Calculations with PBEsol in GPAW 26.7.0, done one candidate at a time, were used to find which of 9 crystals of space group P-42_1c has a lattice parameter c of 5.52 Å, within 0.07 Å. Known beforehand for each candidate is its mean atomic mass:

| candidate | mean atomic mass (u) |
|---|---|
| Na3PSe4 | 51.98 |
| Na3PS4 | 28.52 |
| Pd4Se | 100.93 |
| In4Se | 107.65 |
| Na4SnS4 | 37.66 |
| In4Te | 117.38 |
| Ga4Te | 81.30 |
| Bi2O3 | 93.19 |
| Na3AsSe4 | 57.47 |

Previous results for crystals of space group P-42_1c say that a higher mean atomic mass mostly means a smaller lattice parameter c, at least within this group. The search relies on that.

Na3PS4 first: 7.01 Å.

Since the value is too high, a higher mean atomic mass is needed. Bi2O3, with 93.19 u, gives 5.55 Å.

This crystal meets the target within the tolerance. Total: two runs.